Using UPET 0.3.1 with PET-OMAD-S, we calculate the maximum zone-centre phonon frequency without LO shift of 9 crystals of space group Imm2 that contain phosphorus one by one until one comes to 303 cm⁻¹, within 10 cm⁻¹. Below is the bulk modulus of each candidate, as obtained in earlier calculations.

| candidate | bulk modulus (GPa) |
|---|---|
| In2B3P5 | 110.00 |
| Ga2In3As4P | 59.16 |
| In3Sb2P | 47.06 |
| TiWAsP | 178.71 |
| In5P3N2 | 81.23 |
| Ga3As2P | 69.10 |
| Ga4InP5 | 75.18 |
| B3P2N | 201.93 |
| NbAs2PI2 | 20.31 |

Candidates are chosen using a trend seen in earlier results for crystals of space group Imm2 that contain phosphorus. Those with a higher bulk modulus mostly show a higher maximum zone-centre phonon frequency without LO shift.

First, Ga4InP5: the result is 371 cm⁻¹.

To bring the value down, the next candidate has a lower bulk modulus. This is Ga2In3As4P at 59.16 GPa, giving 317 cm⁻¹.

From the last two results, a linear estimate points to a bulk modulus of roughly 55.01 GPa. Among those left, In3Sb2P is closest with 47.06 GPa. It returns 299 cm⁻¹.

This crystal falls within the tolerance and is therefore the match. The search took three runs.